## Looking for the right mean nearest-neighbour distance among crystals that contain tin

Here we search for a mean nearest-neighbour distance of 2.0712 Å, within 0.0200 Å, among 14 crystals that contain tin. Candidates are calculated one at a time with PBE+D3(BJ) in VASP 6.6.1.

For every candidate, the mean atomic mass is known in advance. Here are the values:

| candidate | structure | mean atomic mass (u) |
|---|---|---|
| Sn4Te3Se5 | P3m1 | 104 |
| HfSn2S6 | C2/m | 68 |
| Cs2SnPbBr3Cl3 | Pm | 94 |
| W3SnSe2S6 | Pm | 85 |
| Sn2CS2 | I4/mmm | 63 |
| MgSnO2 | Imma | 44 |
| PtSn2Se6 | P-3m1 | 101 |
| SiSnTe | P4/nmm | 91 |
| TaSn2Se3S3 | P3m1 | 83 |
| VSnSe2S2 | P-6m2 | 65 |
| ZrSnTeSe3 | P3m1 | 96 |
| SnSeS | C2/m | 77 |
| Sn2SeS3 | P-6m2 | 69 |
| TaSnS4 | P3m1 | 71 |

To choose the next candidate, we use a trend seen in earlier results for crystals that contain tin: those with a higher mean atomic mass mostly have a larger mean nearest-neighbour distance.

We start with W3SnSe2S6. Its mean nearest-neighbour distance is 2.4489 Å. Too high. Next is VSnSe2S2, whose mean atomic mass is lower, at 65 u. Its result is 2.5540 Å. Unexpectedly, VSnSe2S2 lands further from the target than before. The mean atomic mass alone does not decide the result. We keep searching. We need a lower result, which points to a lower mean atomic mass. MgSnO2, with 44 u, gives 2.0574 Å. This lies within the tolerance of the target, so we have found our crystal.